The task is to find the biaxial strain in the (001) plane at which the maximum zone-centre phonon frequency without LO shift of TiO2 (I4_1/amd) reaches 662.5 cm⁻¹, within 5.0 cm⁻¹. Calculations with r2SCAN+D3(BJ) in the unnamed plane-wave code answer this. Calculations are available only at -2, -1, 0, +1 and +2 %.

Run 1 is at 0 % and gives 636.6 cm⁻¹. The value so far is below the target. The direction of change is not yet known. A second run at +2 % gives 590.9 cm⁻¹. A straight line through the last two runs reaches the target at about −1.1 %. The nearest available setting is −1 %. It gives 659.5 cm⁻¹. The tolerance is met. The search took three runs in total.